### Fe4Co3Pt (P4/mmm): finding the share of Co replaced by Mn that gives the wanted mean nearest-neighbour distance

This page records a search for the share of Co replaced by Mn that brings the mean nearest-neighbour distance of Fe4Co3Pt (P4/mmm) to 2.4651 Å (tolerance 0.0004 Å), using PET-OMat-S in UPET 0.3.1. The only settings available for runs are 0, 33.3, 66.7 and 100 %.

Starting at 0 %, I get 2.4659 Å. The next run uses 66.7 % and gives 2.4602 Å. I chose it because the first run, made at the extreme setting, gave a result that was too high, so only settings on one side were left. The target lies between the results at 0 % and 66.7 %, so I tried 33.3 %, in between. It gives 2.4649 Å. This lies within the tolerance, which ends the search after three runs.